Using Quantum ESPRESSO 7.5 with PBEsol, we search for the share of W replaced by Ta that gives WN (WC type) a mean nearest-neighbour distance of 2.183 Å, accepting any result within 0.002 Å of this value. Runs are available at 0, 33.3, 66.7 and 100 % and at no other setting.

Starting at 100 %, we obtain 2.216 Å. With the first run placed at the outermost setting and its result above the target, every remaining candidate lies on one side. The next step is 66.7 %, and it gives 2.201 Å. A straight line through the last two runs reaches the target at about 27 %. The nearest available setting is 33.3 %, and there the calculation gives 2.190 Å. Drawing a straight line through the two most recent results, we estimate that the target is reached near 12 %. We therefore run at 0 %, the closest available setting, and obtain 2.183 Å. Since this falls inside the tolerance, the search ends, after four runs in total.